The task is to find, among 13 crystals of four elements, one with a mean nearest-neighbour distance of 2.184 Å, to within 0.030 Å. Each candidate is calculated separately with PBEsol in SIESTA.

Before the search begins, the mean atomic mass is already available for every candidate, as shown below.

| candidate | structure | mean atomic mass (u) |
|---|---|---|
| Mg2ZnCd5O8 | Cm | 50 |
| Ga5InSb4As2 | P3m1 | 92 |
| MgZn2CdO4 | Ima2 | 41 |
| HfTi2Ni3Sn3 | Imm2 | 90 |
| Rb2NaYCl6 | Fm-3m | 50 |
| Cd2HgC3N6 | C2/m | 45 |
| ScNbCo2Bi2 | R3m | 112 |
| Al2In4Sb3As3 | C2 | 92 |
| Ti8Al2C3N3 | P-3m1 | 32 |
| GaIn4Sb3As2 | I-4m2 | 104 |
| Ge2Bi2Te4Se | Cm | 128 |
| CdPbTeS | P4/mmm | 120 |
| AlGa3InSb5 | R3m | 96 |

To choose among the candidates, we use what earlier results for crystals of four elements show: a higher mean atomic mass mostly comes with a larger mean nearest-neighbour distance.

The first calculation, for AlGa3InSb5, gives a mean nearest-neighbour distance of 2.682 Å.

Since the result lies above the target, we turn to a crystal with a lower mean atomic mass. This is Rb2NaYCl6, at 50 u, and it gives 2.827 Å.

This is a step in the wrong direction. For Rb2NaYCl6 the mean atomic mass did not predict the result well, which shows that other factors matter too. The search goes on. Since the result lies above the target, we turn to a crystal with a lower mean atomic mass. This is Ti8Al2C3N3, at 32 u, and it gives 2.180 Å.

With this result the search is complete, and this is the crystal that was looked for.